Calculations with PBE in SIESTA are used to find the biaxial strain in the (100) plane at which the density of InNi6As (P4/mmm) equals 9.024 g/cm³ to within 0.020 g/cm³. Within this work, runs are possible at -1.2, 0, +1.2 and +2.4 % and at no other settings.

The first run, at 0 %, gives 9.058 g/cm³.
It is known that stretching a crystal usually lowers its density. With the present value too high, the next run therefore uses +2.4 %, which yields 8.909 g/cm³.
With the target bracketed by the runs at 0 % and +2.4 %, the setting +1.2 % in between is chosen next. The result is 8.974 g/cm³.
No setting reaches the target. The neighbouring settings 0 % and +1.2 % give results on either side of 9.024 g/cm³, but neither lies within the tolerance. The closer of the two is 0 %, with 9.058 g/cm³. A straight line between the two results reaches the target at about +0.5 %.